**Finding the pressure that gives NiAgAsCl (R3m) the wanted density**

At which pressure does the density of NiAgAsCl (R3m) come to 7.710 g/cm³, within 0.070 g/cm³? We answer this with PBE+rVV10L calculations in VASP 6.6.1. Calculations are only available at the following settings: 0, 5, 10 and 20 GPa.

To begin with, we calculate at 5 GPa and get 6.784 g/cm³. With the value too low at this point, the physics helps: pressure raises the density. Following that, the next setting is 10 GPa, which gave 7.160 g/cm³. A linear estimate based on the last two runs gives about 17.3 GPa. The closest available choice is 20 GPa, which yields 7.757 g/cm³. That is inside the tolerance for a target of 7.710 g/cm³, so we stop after three runs.